Identifying a crystal with a given bulk modulus among crystals of space group R-3m

We search 12 crystals of space group R-3m for one with a bulk modulus of 175 GPa to within 5 GPa. Candidates are calculated one after another using LDA in SIESTA.

The table below lists the mean nearest-neighbour distance of the candidates, as obtained in earlier calculations.

```
candidate  mean nearest-neighbour distance (Å)
Al2GeTe4                                2.7460
InAgSe2                                 2.7758
Ag3Au2                                  2.8365
LiAu3O2                                 1.8875
SrSi2                                   2.6385
Bi2Te2Se                                3.0537
Sn2TeSe                                 3.0206
AlAg                                    2.7460
ZrPbN2                                  2.3401
Sc2Te2Se                                2.7907
InAuSe2                                 2.7703
BaZrN2                                  2.3877
```

Earlier results for crystals of space group R-3m show that those with a larger mean nearest-neighbour distance mostly have a lower bulk modulus. This tendency guides the choice among the candidates.

For AlAg, the first candidate, the bulk modulus comes out as 119 GPa.

Because this is too low, the search moves to BaZrN2, a crystal with a smaller mean nearest-neighbour distance of 2.3877 Å. Its result is 159 GPa.

The last two results define a straight line that reaches the target at a mean nearest-neighbour distance of about 2.2444 Å. The nearest candidate still available is ZrPbN2, with 2.3401 Å, and its result is 172 GPa.

With this result, the crystal sought has been found, after three runs in total.